Selecting from crystals that contain cadmium by formation energy

Which of 12 crystals that contain cadmium has a formation energy of -0.49 eV/atom, within 0.07 eV/atom? The formation energy is calculated with PBEsol in Quantum ESPRESSO, one candidate at a time.

The mean atomic mass of each candidate is already known:

| candidate | mean atomic mass (u) |
|---|---|
| ZnCdH2F2 (Cmmm) | 36.3 |
| Cd7Se2S5 (I-4m2) | 78.9 |
| MnCdTeSe (R3m) | 93.5 |
| CdCu4O5 (Cm) | 44.7 |
| Cd2SeS (I2_12_12_1) | 84.0 |
| Cd4HgSe5 (R3m) | 104.5 |
| ZnAl2Ga2CdO8 (Imm2) | 35.7 |
| CaCd5O6 (P-62m) | 58.2 |
| ZnCd3Se4O12 (P-1) | 45.5 |
| CdCO3 (R-3c) | 34.5 |
| Mg3CdHg4O8 (Pm) | 69.7 |
| ZnCdF4 (Cmmm) | 42.3 |

Earlier results for crystals that contain cadmium show that those with a higher mean atomic mass mostly have a higher formation energy. This guides the choice here.

The search starts with ZnCd3Se4O12, which gives -1.06 eV/atom.

Below the target. A higher mean atomic mass is tried with Mg3CdHg4O8 (69.7 u), which gives -1.19 eV/atom.

The rule of thumb fails for Mg3CdHg4O8, whose result moved off target. Since mean atomic mass is not all that counts, more candidates follow. To bring the value up, Cd4HgSe5 follows, whose mean atomic mass of 104.5 u is higher. Result: -0.48 eV/atom.

With this result the search is complete: this crystal meets -0.49 eV/atom.